# The biaxial strain in the (100) plane at which AlBN2 (P-4m2) reaches the wanted density

The density of AlBN2 (P-4m2) should come to 3.28 g/cm³, within 0.01 g/cm³. I searched for the biaxial strain in the (100) plane that does this, using PBEsol+D3 in SIESTA. Keep in mind that the settings are limited to -2, -1, 0, +1 and +2 %.

At -1 %, the result was 3.45 g/cm³. The value is too high. From physics, stretching a crystal usually lowers its density. So the next run uses +1 %. The result is 3.34 g/cm³. Drawing a straight line through the last two points gives about +2.1 %. The closest I could run was +2 %, which gave 3.28 g/cm³. This lies within the tolerance of the target. The search took three runs.